Exercise: which of 10 crystals of space group Pmmm has a density of 12.425 g/cm³, within 0.300 g/cm³? The density is calculated with PBEsol in Quantum ESPRESSO, one candidate at a time.

For every candidate we already know the mean atomic mass. The table gives it.

| candidate | mean atomic mass (u) |
|---|---|
| Co3Ag | 71.17 |
| PtIrWMo | 166.77 |
| Fe2PdPt | 103.30 |
| TaAlCoRu | 91.98 |
| ZrHfO4 | 55.62 |
| Fe2CoNi3Pt2 | 92.11 |
| Cr3AlB4 | 28.28 |
| NiPdPtRu | 115.32 |
| Ti3TaO8 | 37.71 |
| V2GeSn | 73.31 |

What do earlier results tell us? For crystals of space group Pmmm, the density is mostly higher when the mean atomic mass is higher. We pick candidates with this in mind. The first candidate is V2GeSn. Its density comes out as 7.743 g/cm³. The value is below the target. The next candidate should have a higher mean atomic mass. We take NiPdPtRu, whose mean atomic mass is 115.32 u. The result is 14.308 g/cm³. Fit a straight line to the last two results. The target then lies at a mean atomic mass of roughly 103.27 u. So we take Fe2PdPt, whose mean atomic mass is 103.30 u. It gives 12.881 g/cm³. A straight line through the last two results puts the target at a mean atomic mass of about 99.46 u. Of the crystals left, Fe2CoNi3Pt2 comes nearest, with 92.11 u. It gives 12.823 g/cm³. The value is above the target. The next candidate should have a lower mean atomic mass. We take TaAlCoRu, whose mean atomic mass is 91.98 u. The result is 11.218 g/cm³. After five runs, the search ends without a match for 12.425 g/cm³. The mean atomic mass we need lies between 91.98 u and 92.11 u. This follows from the results and the rule that guided the search. No untried candidate lies in that window. The closest value we found was 12.823 g/cm³, for Fe2CoNi3Pt2.